For Sc3In2N5 (R-3m), the aim was to find the biaxial strain in the (0001) plane at which the volume per atom reaches 11.926 Å³, to within 0.040 Å³. The calculations were made with PET-OMAD-S in UPET. Runs are possible only at the following settings: -2.4, -1.2, 0, +1.2 and +2.4 %.

A first run at 0 % gave a value of 11.700 Å³. It is known that stretching a crystal usually gives it more volume. As the value was too low, the next run used +2.4 %, and the result was 12.118 Å³. Drawing a straight line through the last two results, one arrives at about +1.3 %. The closest setting available is +1.2 %, and it gave 11.905 Å³. With this result the target is met within the tolerance, after three runs.